**Matching a wanted formation energy in Fe4Co3Pt (P4/mmm) by changing the share of Co replaced by Mn**

You want to know what share of Co replaced by Mn brings the formation energy of Fe4Co3Pt (P4/mmm) to -0.058 eV/atom, give or take 0.006 eV/atom. I find out with PET-OMat-S in UPET 0.3.1. I can run the calculations at 0, 33.3, 66.7 and 100 % and at no other settings.

The first result, at 33.3 %, is -0.005 eV/atom. That is too high, and one run does not tell me which way to go, so I make a second run at 66.7 %. It gives 0.035 eV/atom. The last step goes the wrong way, so I try 0 %, on the other side. It gives -0.056 eV/atom. That is within the tolerance, and the search stops here.

Here are all of those runs in one table, in the order I made them.

| share replaced (%) | formation energy (eV/atom) |
|---|---|
| 33.3 | -0.005 |
| 66.7 | 0.035 |
| 0 | -0.056 |